The task is to find the strain along [0001] under uniaxial stress at which Si4SnC5 (P3m1) has a transverse strain of -0.296 %, to within 0.030 %. The answer is sought through GFN1-xTB calculations in tblite. Runs can be performed only at -2, -1, +1 and +2 %.

The search begins at -2 %, which gives 0.333 %.

The value so far is too high. Since a crystal that is stretched in one direction usually shrinks across it, the next setting is -1 %, which gives 0.162 %.

Drawing a straight line through the two latest results gives roughly +1.7 %. The run is made at +2 %, the nearest available, and returns -0.296 %.

That result lies within the tolerance, and the search is complete.

All runs are summarised in the table below, in chronological order.

```json
[
  {"strain (%)": -2, "transverse strain (%)": 0.333},
  {"strain (%)": -1, "transverse strain (%)": 0.162},
  {"strain (%)": 2, "transverse strain (%)": -0.296}
]
```